The task is to find the strain along [111] under uniaxial stress at which Si (diamond) has a maximum zone-centre phonon frequency without LO shift of 538.7 cm⁻¹, to within 0.9 cm⁻¹, using calculations with r2SCAN in GPAW. For this task, the runs have been set up at -3, -2, -1 and 0 % and at no other settings.

At 0 %, where we start, the calculation gives 520.9 cm⁻¹. Run one took an extreme setting and fell short. Settings on one side are all that is left. Trying -2 % gives 533.2 cm⁻¹. Fitting a straight line through the last two runs, we expect the target at about -2.9 %, so the next run is at -3 %, the nearest possible setting. It gives 538.8 cm⁻¹. That is close enough to the target of 538.7 cm⁻¹, and the search stops after three runs.

Here are all the runs from this section, listed in the order they were carried out.

```
strain (%)  max. phonon at Γ, no LO shift (cm⁻¹)
0                                          520.9
-2                                         533.2
-3                                         538.8
```